This entry tracks the search for the shear strain between [11-20] and [1-100] that brings the minimum direct gap of HfSe2 (CdI2 type) to 2.524 eV, within 0.010 eV, using G0W0@HSE06 calculations in VASP. For the structures, we relied on a prior relaxation with HSE06+D3. Keep in mind that results exist only at 0, +1.12, +2.25 and +3.38 %.

A first calculation at 0 % comes out at 2.571 eV. An extreme setting was tried first. The value there is too high. Only one direction is left open. Setting +2.25 % is run next. It yields 2.435 eV.

From the last two runs, a linear estimate gives roughly +0.8 %. The next run is at +1.12 %, the nearest available, and gives 2.522 eV. This is close enough to the target of 2.524 eV, and the search ends after three runs.

Below is every run from this entry, sorted by when it was made.

| strain (%) | minimum direct gap (eV) |
|---|---|
| 0 | 2.571 |
| 2.25 | 2.435 |
| 1.12 | 2.522 |